### Finding the biaxial strain in the (0001) plane at which TiCd2SnO6 (R3) has the required mean nearest-neighbour distance

At which biaxial strain in the (0001) plane does the mean nearest-neighbour distance of TiCd2SnO6 (R3) reach 2.021 Å, within 0.001 Å? This is answered with r2SCAN calculations in VASP 6.6.1. Calculations can be carried out only at the following settings: -1, 0, +1 and +2 %.

The first run, at +2 %, gives 2.046 Å. So far the result is too high, and stretching a crystal usually moves its atoms apart. This points to 0 % as the next setting, which yields 2.029 Å.

A straight line through the last two runs reaches the target at about −0.9 %. The nearest available setting is −1 %, which gives 2.021 Å. This is within the tolerance of the target, and the search ends.